# NiO (single layer): finding the right share of Ni replaced by Cd for a target lattice parameter a

Here's the question. At what share of Ni replaced by Cd does the lattice parameter a of NiO (single layer) reach 2.7913 Å, within 0.0200 Å? We answer it with PET-OMat-S calculations in UPET. Runs are possible at 0, 25, 50 and 100 %. That's the full list.

We start at 100 %. That gives 3.1656 Å.

The first run used the extreme setting. Its value came out too high. That leaves one direction. We try 50 % and get 3.0109 Å.

Good direction. Not enough, though. We push on to 0 % and get 2.7780 Å.

That is within the tolerance. We stop here.

The table below lists every run so far, in order.

| share replaced (%) | a (Å) |
|---|---|
| 100 | 3.1656 |
| 50 | 3.0109 |
| 0 | 2.7780 |